Finding the crystal among crystals of two elements with the wanted density

The task is to pick out, from 10 crystals of two elements, one with a density of 6.2 g/cm³ within 0.2 g/cm³. The candidates are calculated singly with LDA in VASP.

The mean atomic mass is already known for every candidate and is listed below.

```
candidate	mean atomic mass (u)
SrCu5 (P6/mmm)	67.56
ZrPt3 (Cu3Au type)	169.12
AgSn2 (fluorite)	115.10
SiGe (Pmm2)	50.36
MoO3 (Pna2_1)	35.99
LuAl3 (Cu3Au type)	63.98
MgAg3 (I4/mmm)	86.98
SiGe (I-4m2)	50.36
YS (rock salt)	60.48
MoH (P4_2/mmc)	48.48
```

We lean on earlier results for crystals of two elements, in which a higher mean atomic mass mostly goes together with a higher density.

Our first calculation, for ZrPt3, gives 17.8 g/cm³.

That is too high, so we moved to a crystal with a lower mean atomic mass: SiGe (Pmm2), at 50.36 u. It gives 4.0 g/cm³.

Drawing a straight line through the two latest results, the target should sit at a mean atomic mass of roughly 69.29 u. Among those left, SrCu5 is nearest at 67.56 u. Its result is 7.6 g/cm³.

A straight line through the last two results puts the target at a mean atomic mass of about 60.87 u. Of the candidates left, YS comes closest, with 60.48 u, and it gives 5.0 g/cm³.

The value is too low, so we went for LuAl3, which has a higher mean atomic mass of 63.98 u. It gives 6.1 g/cm³.

That matches the target of 6.2 g/cm³, so this crystal is our answer and the search is done.